### Finding the biaxial strain in the (110) plane for a set in-plane stress in FeNi (P4/nmm)

At which biaxial strain in the (110) plane does the in-plane stress of FeNi (P4/nmm) come to 1.23 GPa, within 0.30 GPa? Calculations with PBE in Quantum ESPRESSO answer this. Only the settings -2, -1, +1 and +2 % are available for this search.

The search begins at +2 %, which yields 2.13 GPa.

The value so far is too high. Since more stretching needs more tensile stress, the search moves to +1 %, which gives 1.20 GPa.

This result is close enough to 1.23 GPa, and the search ends after two runs.

Interpolation between the runs places exactly 1.23 GPa at about +1.03 %.